Search among crystals of space group P4_132 for a given lattice parameter a

The task is to find which of 8 crystals of space group P4_132 has a lattice parameter a of 6.5623 Å, within 0.0100 Å. Single-candidate runs with PET-OMat-S in UPET 0.3.1 are used. For all candidates the mean atomic mass is available in advance, as listed below.

```
candidate  mean atomic mass (u)
NaSi2                     26.39
LaSi2                     65.03
BaSi2                     64.50
SrSi2                     47.93
V3In2N                    66.08
V3Al2N                    36.80
CaSi2                     32.08
V3Ga2N                    51.05
```

Among crystals of space group P4_132, a higher mean atomic mass mostly goes with a larger lattice parameter a, according to earlier results. The choice of the next candidate follows this trend.

First, V3In2N is calculated, giving 6.9794 Å. Since the result exceeds the target, the search turns to CaSi2, whose mean atomic mass is lower, at 32.08 u. Its result is 6.3799 Å. The result is too low. SrSi2, with a higher mean atomic mass of 47.93 u, follows and gives 6.5601 Å. This is within the tolerance of the target, so this crystal is the one sought.